Finding the biaxial strain in the (001) plane for a target density in GaIn2Sb3 (I-4m2)

At which biaxial strain in the (001) plane does the density of GaIn2Sb3 (I-4m2) come to 5.215 g/cm³, within 0.008 g/cm³? This is answered with calculations in VASP, using PBE. The only settings that can be computed are 0, +1, +2 and +3 %.

At 0 %, the first run gives 5.362 g/cm³. The last value was too high. It is known that stretching a crystal usually lowers its density. We therefore try +1 %. With this setting the result is 5.311 g/cm³.

A straight line through the last two runs reaches the target at about +2.9 %. The nearest available setting is +3 %. It gives 5.212 g/cm³. This is within the tolerance of the target. The search stops here.

The runs described above are summarized in the next table. Their order is the order in which they were made.

| strain (%) | density (g/cm³) |
|---|---|
| 0 | 5.362 |
| 1 | 5.311 |
| 3 | 5.212 |